**Choosing the pressure to tune the lattice parameter c of LiNbS2 (P6_3/mmc)**

At which pressure does the lattice parameter c of LiNbS2 (P6_3/mmc) reach 12.921 Å, within 0.030 Å? Calculations with PET-OMat-S in UPET answer this. The calculations are limited to 0, 3, 6 and 12 GPa.

First result: 12.291 Å, at 12 GPa. 6 GPa is run next, because the value is too low and pressure usually shortens the lattice parameters. It gives 12.559 Å.

From a straight line through the last two runs, the estimate is −2.1 GPa. The run at 0 GPa, nearest to it, gives 12.939 Å. The result is within tolerance, which ends the search after three runs.